Here is how I searched 8 crystals that contain bromine for a volume per atom of 21.8 Å³, within 0.7 Å³. The runs used r2SCAN in VASP 6.6.1, one candidate at a time. For guidance I used the mean atomic mass, which is known for all of them:

```json
[
  {"candidate": "Rb2SnI4BrCl", "structure": "I4mm", "mean atomic mass (u)": 101.4},
  {"candidate": "SrHBr", "structure": "P4/nmm", "mean atomic mass (u)": 56.2},
  {"candidate": "LaBrCl2", "structure": "Pm", "mean atomic mass (u)": 72.4},
  {"candidate": "Cs2Sn2IBr4Cl", "structure": "P4/mmm", "mean atomic mass (u)": 98.5},
  {"candidate": "Pb4IBr7", "structure": "Cm", "mean atomic mass (u)": 126.3},
  {"candidate": "In3Br2Cl", "structure": "P-6m2", "mean atomic mass (u)": 90.0},
  {"candidate": "CsSnI2Br", "structure": "P4/mmm", "mean atomic mass (u)": 117.1},
  {"candidate": "Cs2SeBrF6", "structure": "Fm-3m", "mean atomic mass (u)": 53.9}
]
```

I chose by mean atomic mass. In earlier results for crystals that contain bromine, crystals with a higher mean atomic mass mostly have a larger volume per atom.

The first candidate was LaBrCl2. Its volume per atom came out at 28.3 Å³.

That is too high, so I picked a crystal with a lower mean atomic mass: Cs2SeBrF6, at 53.9 u. It gave 22.4 Å³.

That matches 21.8 Å³ within the tolerance. This is the one. It took two runs.